We want the strain along [110] under uniaxial stress that brings the uniaxial stress of Pt2Si (I4/mmm) to 6.44 GPa, to within 0.70 GPa. Calculations with PBEsol in the unnamed code are used to find it. In this workflow the setting can take the values -2, -1, +1 and +2 % and nothing in between.

A first run at -1 % yields -3.80 GPa. The next run uses +2 %. It was chosen because the value so far is too low and because more stretching needs more tensile stress. The result is 5.97 GPa. That is close enough to 6.44 GPa to fall within the tolerance, and the search stops after two runs.